Question: at which biaxial strain in the (0001) plane does the mean nearest-neighbour distance of Ga2In3As3P2 (R3m) reach 2.484 Å, within 0.001 Å? We answer this with r2SCAN+rVV10 calculations in the unnamed plane-wave code. Runs can be done at -0.5, 0, +0.5 and +1 % and nowhere else. Any answer has to come from one of these settings.

The first run, at 0 %, gives 2.488 Å. So far the result is too high. From physics, stretching a crystal usually moves its atoms apart. The next setting is chosen on the side this points to. -0.5 % gives 2.484 Å. That is close enough to 2.484 Å. We stop after two runs.